# Setting the band gap of ScBN2 (Cm) through the biaxial strain in the (001) plane

The aim here is to find the biaxial strain in the (001) plane that gives ScBN2 (Cm) a band gap of 1.13 eV within 0.02 eV. All calculations were done with PBE in Quantum ESPRESSO. Only -2, -1, 0, +1 and +2 % can be used as settings.

I started at +2 %, which gives 1.20 eV.

First run: an extreme setting, and the value is too high. There is nothing further out in that direction, so the search moves the other way. +1 % gives 1.13 eV. This falls within the tolerance, which ends the search after two runs.